## Finding a crystal with a given electronic permittivity among crystals of three elements

Calculations with PBEsol in VASP were used to find, among 12 crystals of three elements, one whose electronic permittivity is 3.2, within 0.2. One candidate was calculated at a time.

Earlier calculations have already provided the minimum direct gap of every candidate. These values are listed here:

| candidate | minimum direct gap (eV) |
|---|---|
| LiYSe2 (R-3m) | 2.564 |
| Si3SnO8 (P-4) | 3.938 |
| InBO3 (R-3c) | 3.265 |
| Tl2CdCl4 (I4/mmm) | 2.823 |
| ZrSnO4 (I-4m2) | 3.474 |
| Mg2SiO4 (spinel) | 4.934 |
| Na3SbO4 (I-43m) | 2.361 |
| HfTi3O8 (P-42m) | 2.524 |
| ZrGeO4 (P4/nbm) | 3.641 |
| Li3Cl2F (I4/mmm) | 6.206 |
| Ag3BrCl2 (I4/mmm) | 2.237 |
| CaZnO2 (R3m) | 1.599 |

For crystals of three elements, a larger minimum direct gap has been found in earlier results to go mostly with a lower electronic permittivity. The choice was guided by this. For CaZnO2, the first candidate, the electronic permittivity came out as 4.2. The result exceeded the target, and HfTi3O8, whose minimum direct gap was 2.524 eV, was chosen for its larger minimum direct gap. It gave 7.2. The result for HfTi3O8 moved away from the target, against the rule of thumb, so the minimum direct gap is not all that counts. The search was continued. To bring the result down, Li3Cl2F was taken next, as its minimum direct gap of 6.206 eV is larger. It gave 2.7. Too low, so the search moved to a smaller minimum direct gap, choosing Mg2SiO4 at 4.934 eV. It gave 3.1. The target of 3.2 is met within the tolerance, so this crystal is the one that was sought.